We looked for a crystal among 8 crystals of space group R3m whose minimum direct gap is 0.435 eV, within 0.100 eV, calculating one candidate at a time using GLLB-SC in GPAW. The geometries used here come from an earlier relaxation with PBEsol, not with the method that produced the tabulated values. The candidates are listed below together with their mean atomic mass, which was already available.

```json
[
  {"candidate": "Hf4TeS7", "mean atomic mass (u)": 88.8},
  {"candidate": "TiSiC2", "mean atomic mass (u)": 25.0},
  {"candidate": "ZrSiC2", "mean atomic mass (u)": 35.8},
  {"candidate": "HfSiC2", "mean atomic mass (u)": 57.6},
  {"candidate": "GeSnTeS", "mean atomic mass (u)": 87.8},
  {"candidate": "GeSnTeSe", "mean atomic mass (u)": 99.5},
  {"candidate": "BaSrNF", "mean atomic mass (u)": 64.5},
  {"candidate": "BaHfN2", "mean atomic mass (u)": 86.0}
]
```

Earlier data on crystals of space group R3m point the way here. Those with a higher mean atomic mass mostly show a smaller minimum direct gap.

A first calculation for TiSiC2 yields a minimum direct gap of 2.498 eV. That is too high, so a crystal with a higher mean atomic mass comes next: BaSrNF, with a mean atomic mass of 64.5 u. It gives 3.766 eV. The result for BaSrNF moved away from the target, against the rule of thumb, so the mean atomic mass is not all that matters. The search continues. Since the value is too high, the next candidate should have a higher mean atomic mass. That is Hf4TeS7, at 88.8 u, and it yields 0.711 eV. Too high, so we looked for a higher mean atomic mass. The choice is GeSnTeSe, whose mean atomic mass is 99.5 u, and the result is 0.386 eV. That settles it. This crystal is the one looked for, after four runs in total.